We sought the shear strain between [100] and [001] at which the mean nearest-neighbour distance of Cu3AsSe4 (I-42m) reaches 2.3895 Å, within 0.0005 Å, using r2SCAN calculations in VASP 6.6.1. The accessible settings are restricted to 0, +1.8, +3.6 and +5.4 %.

The first run, at 0 %, gave 2.3930 Å. Starting at the limit of the range, the first run gave too high a value. The remaining settings all lie on one side of it. Of these, +3.6 % comes next. Its run gives 2.3865 Å. Drawing a straight line through the last two results gives about +1.9 % for the target. The closest setting available, +1.8 %, gave 2.3898 Å. The target of 2.3895 Å was met at +1.8 %, with 2.3898 Å, after three runs.